For GaInO3 (R3c), we searched for the biaxial strain in the (0001) plane yielding a density of 6.973 g/cm³ within 0.020 g/cm³, with each run calculated at the AM05 level in SIESTA 5.4.2. Runs can be carried out only at -3, -1.5, 0, +1.5 and +3 %, with no intermediate settings.

The first run, at -3 %, gives 7.101 g/cm³. It is known that stretching a crystal usually lowers its density. As the value reached so far is too high, the search moves to the side this points to, where 0 % gives 6.865 g/cm³. From a straight line through the last two points, the target should lie at roughly -1.4 %. The run at -1.5 %, the nearest setting available, yields 6.986 g/cm³. Since this is within the tolerance, the search is complete after three runs.